Question: which of the 12 point defects in crystals that contain strontium has a maximum gap near the Fermi level of 1.2 eV, within 0.1 eV? I calculate the maximum gap near the Fermi level with PBEsol in the unnamed code, one candidate at a time. Earlier calculations give the following distance to the site's neighbours for the candidates:

| candidate | crystal structure | defect | mean distance to neighbours (Å) |
|---|---|---|---|
| Sr2ZnCu2S2O2 | I4/mmm | 10% Cl | 2.9831 |
| SrCu2SiS4 | I-42m | Ge-doped, cell of 32 atoms | 2.2178 |
| SrS3 | Aea2 | 12.5% Lu | 2.9839 |
| BaSrCa2Sb2O | I4mm | As-doped, cell of 35 atoms | 2.7288 |
| SrGa2Te4 | Cccm | Ba-doped, cell of 28 atoms | 3.5050 |
| Sr2TiGeO6 | Fm-3m | P-doped, cell of 40 atoms | 2.1824 |
| Sr2TaGaO6 | I4/m | N-doped, cell of 30 atoms | 1.9838 |
| SrO2 | Cmcm | Na-doped, cell of 48 atoms | 2.5417 |
| SrHfO3 | Pnma | Zr-doped, cell of 40 atoms | 2.0892 |
| Sr5TeSe4 | I4/m | Sb-doped, cell of 40 atoms | 3.2445 |
| Sr2SnO4 | Cmce | Ge-doped, cell of 28 atoms | 1.9282 |
| Sr2GeS4 | P2_1/m | Pb-doped, cell of 28 atoms | 2.9970 |

For point defects in crystals that contain strontium, earlier results suggest that the maximum gap near the Fermi level is mostly smaller where the distance to the site's neighbours is larger. I pick candidates on that basis.

I start with Ba-doped SrGa2Te4: 0.3 eV. Below target, so I go to Pb-doped Sr2GeS4, with a smaller distance to the site's neighbours of 2.9970 Å, and get 2.0 eV. A straight line through the last two results puts the target at a distance to the site's neighbours of about 3.2361 Å. Of the candidates left, Sb-doped Sr5TeSe4 is nearest (3.2445 Å), and it gives 1.3 eV. This crystal meets the target of 1.2 eV, and the search is over.